### Finding a target band gap among crystals that contain gallium

Which of 13 crystals that contain gallium has a band gap of 1.22 eV, within 0.09 eV? To find out, the band gap is calculated with LDA in CP2K 2026.2 for one candidate at a time. Earlier calculations provide the formation energy of every candidate. These values are collected in the following table.

```
candidate           formation energy (eV/atom)
Ga2In2Sb3P (P-42m)                      -0.124
ScAl2GaN4 (P3m1)                        -1.541
AlGa5N6 (Pm)                            -0.962
AlGa7Sb4As4 (P3m1)                      -0.201
GaSe (rock salt)                        -0.414
K2GaInSe4 (I-42m)                       -0.938
Ga6As4PN (Pm)                           -0.307
Ga3AsP2 (Imm2)                          -0.392
Ga2InBi2P (I-4m2)                       -0.008
Y2Sc5GaN8 (C222)                        -1.988
V2GaC (P6_3/mmc)                        -0.598
Ga5BP6 (Cm)                             -0.361
AlGaS3 (R32)                            -0.974
```

Earlier results for crystals that contain gallium show that those with a higher formation energy mostly have a smaller band gap. We use this to guide the choice among the candidates.

Our first calculation is for ScAl2GaN4, and the result is 2.90 eV. The result lies above the target, and we therefore turn to a crystal with a higher formation energy: V2GaC, whose formation energy is -0.598 eV/atom. It gives 0.00 eV. Drawing a straight line through the last two results, we expect the target near a formation energy of -0.995 eV/atom. The closest remaining candidate is AlGaS3 (-0.974 eV/atom), which yields 1.27 eV. This is close enough to the target of 1.22 eV, so this is the crystal we set out to find.